Selecting one of the crystals of space group P3m1 by its isotopically pure lattice thermal conductivity at 300 K

The aim is to find, among 11 crystals of space group P3m1, one whose isotopically pure lattice thermal conductivity at 300 K is 65 W/(m K) within 4 W/(m K). Candidates are done one at a time, with r2SCAN in the unnamed plane-wave code. The candidates and their known mean atomic mass are as follows:

| candidate | mean atomic mass (u) |
|---|---|
| Zn3CdSeS3 | 60 |
| Al3Ga2InAs6 | 65 |
| Al5GaAs6 | 55 |
| ZnCd2Se3 | 88 |
| Al3Ga2InP6 | 43 |
| InCuSe2 | 84 |
| ScGa5N6 | 40 |
| In2AsP | 84 |
| Al3Ga2InSb6 | 89 |
| Al3Ga2InN6 | 35 |
| GaB2As3 | 53 |

Earlier results on crystals of space group P3m1 give a trend. Where the mean atomic mass is higher, the isotopically pure lattice thermal conductivity at 300 K is mostly lower. The choice of candidate follows it. The search starts with ScGa5N6, whose isotopically pure lattice thermal conductivity at 300 K is 103 W/(m K). The result is above the target, so a crystal with a higher mean atomic mass comes next. This is Zn3CdSeS3, with 60 u. Its result is 11 W/(m K). The result lies below the target. Next is GaB2As3, with a lower mean atomic mass of 53 u. It gives 68 W/(m K). This is the crystal that was sought. The search ends.